We look for a density of 3.7 g/cm³, within 0.1 g/cm³, among 11 crystals that contain chlorine. Each candidate gets its own r2SCAN+rVV10 calculation in the unnamed code. The following table gives the mean atomic mass, known in advance, for all candidates:

\begin{tabular}{lrr}
\hline
candidate & structure & mean atomic mass (u) \\
\hline
YCl & R-3m & 62.2 \\
Tl2PbCl4 & P4/mmm & 108.3 \\
CoCl2 & CdI2 type & 43.3 \\
CoCl2 & R-3m & 43.3 \\
CrCl3 & R-3 & 39.6 \\
SrCl2 & R3m & 52.8 \\
NiCl2 & R-3m & 43.2 \\
KCl & rock salt & 37.3 \\
ScCl3 & R-3 & 37.8 \\
Cs2AgAuCl6 & I4/mmm & 78.3 \\
ZrHgCl6 & P4/mmm & 63.1 \\
\hline
\end{tabular}

For crystals that contain chlorine, mean atomic mass and density mostly rise together in earlier results. A higher mean atomic mass thus points to a higher density. This rule is limited to crystals that contain chlorine.

CoCl2 (CdI2 type) is calculated first and gives 3.5 g/cm³.

This is too low. The next candidate should have a higher mean atomic mass. SrCl2, at 52.8 u, gives 2.8 g/cm³.

The result for SrCl2 moved away from the target, against the rule of thumb. So the mean atomic mass is not all that counts. The search continues. Since the result is too low, the next choice is Cs2AgAuCl6, with a higher mean atomic mass of 78.3 u. The calculation gives 4.6 g/cm³.

By a linear estimate, the target corresponds to a mean atomic mass of about 65.6 u. Among those left, ZrHgCl6 (63.1 u) is closest. The calculation gives 4.8 g/cm³.

ZrHgCl6 does not follow the rule of thumb. Its result lies further from the target. The mean atomic mass is clearly not the only factor, and the search goes on. Since the result is too high, the next choice is YCl, with a lower mean atomic mass of 62.2 u. The calculation gives 3.7 g/cm³.

This crystal meets the target. No further candidates are needed.